## Selecting one of the crystals of the NiAs type by its lattice parameter a

Among 13 crystals of the NiAs type, I looked for one with a lattice parameter a of 4.23 Å within 0.07 Å, calculating the lattice parameter a with PBE in Quantum ESPRESSO 7.5 for one candidate at a time.

The table below gives the known mean atomic mass of every candidate.

| candidate | mean atomic mass (u) |
|---|---|
| InP | 73 |
| TiN | 31 |
| VN | 32 |
| NiGe | 66 |
| TiSi | 38 |
| TiS | 40 |
| GaTe | 99 |
| NiPd | 83 |
| InS | 73 |
| PtBi | 202 |
| BiSb | 165 |
| SiC | 20 |
| InTe | 121 |

Earlier results for crystals of the NiAs type show that those with a higher mean atomic mass mostly have a larger lattice parameter a. I used this trend to guide the choice of candidates.

The first candidate was TiSi, for which I obtained a lattice parameter a of 3.48 Å. With the result too low, I selected GaTe, which has a higher mean atomic mass of 99 u. It yielded 4.10 Å. A linear estimate from the last two results places the target near a mean atomic mass of 112 u. The nearest remaining candidate is InTe, with 121 u, which gave 4.34 Å. The search did not yield a crystal with the target value of 4.23 Å. From the trend in my results and the rule I followed, the mean atomic mass of such a crystal should lie between 99 u and 121 u, but no candidate that I have not yet computed falls there. The closest was InTe, with 4.34 Å.